I wanted to find the pressure at which NiSe (NiAs type) has a lattice parameter c of 5.0091 Å (tolerance 0.0050 Å), so I ran VASP with PBEsol at several settings. Of all the settings, only 0, 2.5, 5 and 7.5 GPa are open to me for runs.

At 0 GPa, the first result was 5.1042 Å. The value so far was too high. Since pressure usually shortens the lattice parameters, I knew which side to go to, and the next run at 2.5 GPa gave 5.0712 Å.

The last two runs, joined by a straight line, point to about 7.2 GPa. I went with 7.5 GPa, the closest I could do, which gave 5.0124 Å. This meets the target of 5.0091 Å within the tolerance, and I ended the search after three runs.